The question is this. At which biaxial strain in the (11-20) plane does the volume per atom of Hf2S (P6_3/mmc) reach 19.40 Å³, within 0.03 Å³? Calculations with PBE in GPAW 26.7.0 will answer it. Calculations are available only at the following settings: -0.75, 0, +0.75 and +1.5 %.

The first setting is 0 %. It gives 19.55 Å³. So far the result is too high. It is known that stretching a crystal usually gives it more volume. The search therefore moves to -0.75 %. The value there is 19.40 Å³. This lies within the tolerance of the target, so the search ends.